### Which of the crystals that contain hafnium has the wanted volume per atom

Here the question is which of 14 crystals that contain hafnium gives a volume per atom of 16.578 Å³. A deviation of 0.300 Å³ is allowed. The volume per atom is calculated candidate by candidate, using SevenNet-0 in SevenNet. The mean atomic mass is already available for all candidates. The table gives it.

```
candidate   structure  mean atomic mass (u)
Hf2GeN4            Pm                  69.4
Hf2TiSiO8       I-4m2                  46.7
HfGe2            Cmcm                 107.9
ZrHfTi6N8        Amm2                  41.8
HfNbW2Mo4      P4/mmm                 127.9
BaHfSnPbO6       P4mm                  73.8
HfO2           Pca2_1                  70.2
ZrHfPb2O6        I4mm                  78.0
HfTi3O8         I-42m                  37.5
Hf2NbN2           R3m                  95.6
HfV3N4         P4/mmm                  48.4
HfGeSO2        P4/mmm                  63.0
ZrHf2TiO8          Cm                  52.0
Hf2SnO6        I4/mmm                  63.5
```

Earlier results cover crystals that contain hafnium. In them, the volume per atom is mostly larger where the mean atomic mass is higher. This helps decide which candidate to try.

The search begins with HfO2. The volume per atom is 11.237 Å³.

The value is too low. The next crystal, HfNbW2Mo4, has a higher mean atomic mass: 127.9 u. It gives 16.799 Å³.

That is close enough to 16.578 Å³. So this crystal is the answer. It took two runs.